Searching crystals of space group R-3m for a given formation energy

Problem: from 12 crystals of space group R-3m, find a crystal with a formation energy of −0.4689 eV/atom (tolerance 0.0800 eV/atom). The formation energy is computed with PBE in ABINIT for one candidate at a time. The following table gives the known mean atomic mass of every candidate.

```json
[
  {"candidate": "B6P", "mean atomic mass (u)": 13.69},
  {"candidate": "Zr2TiB6", "mean atomic mass (u)": 32.80},
  {"candidate": "NiRu", "mean atomic mass (u)": 79.88},
  {"candidate": "Li2MgMn3O8", "mean atomic mass (u)": 23.64},
  {"candidate": "SrMgS2", "mean atomic mass (u)": 44.01},
  {"candidate": "Rb4PdPtF12", "mean atomic mass (u)": 48.41},
  {"candidate": "BaAu4P2", "mean atomic mass (u)": 141.02},
  {"candidate": "Sc2GeTe4", "mean atomic mass (u)": 96.13},
  {"candidate": "Na2MgMn3O8", "mean atomic mass (u)": 25.94},
  {"candidate": "GaAuTe2", "mean atomic mass (u)": 130.47},
  {"candidate": "LiBiO2", "mean atomic mass (u)": 61.98},
  {"candidate": "SiGe", "mean atomic mass (u)": 50.36}
]
```

Earlier results for crystals of space group R-3m show that those with a higher mean atomic mass mostly have a higher formation energy. This guides the choice of candidates.

1. The first candidate is Li2MgMn3O8. Its formation energy comes out as −2.0180 eV/atom.
2. The result is below the target. The next candidate should have a higher mean atomic mass, and NiRu (mean atomic mass 79.88 u) gives 0.1570 eV/atom.
3. From a linear estimate, the target corresponds to a mean atomic mass of roughly 63.70 u. We therefore calculate LiBiO2, whose mean atomic mass of 61.98 u is nearest to this, and obtain −1.2658 eV/atom.

Taken together, the results so far and the rule that guided the search place the wanted crystal at a mean atomic mass between 61.98 u and 79.88 u. None of the untried candidates falls in that range, so the search ends without a match. The closest result was that of NiRu, at 0.1570 eV/atom.